Screening crystals of space group P4/mmm for a target minimum direct gap

The task was to identify which of 11 crystals of space group P4/mmm has a minimum direct gap of 3.4 eV within 0.1 eV. The minimum direct gap was computed successively for individual candidates with AM05 in SIESTA 5.4.2. The formation energy of each candidate, known from earlier calculations, is listed in the following table.

```
candidate   formation energy (eV/atom)
Sr2ZrTiO6                        -3.29
ZrGe2SnO6                        -1.55
BaSr2Zr3O9                       -3.46
Sr2InAgO4                        -1.82
YAlN2                            -1.24
Ba2ScTaO6                        -3.36
KSnI2Br                          -1.13
KCuCl2                           -0.92
Rb2CdPbF6                        -2.47
Mg3ZnS4                          -1.20
BaSr2Ti3O9                       -3.37
```

The choice of candidates was guided by earlier results for crystals of space group P4/mmm, in which a higher formation energy mostly goes with a smaller minimum direct gap.

For Ba2ScTaO6, the first candidate, the calculation yields 1.1 eV. As the result falls short of the target, we turned to a crystal with a lower formation energy, namely BaSr2Zr3O9 (-3.46 eV/atom), which yields 3.4 eV. The result lies within the tolerance, and this crystal is therefore the one sought.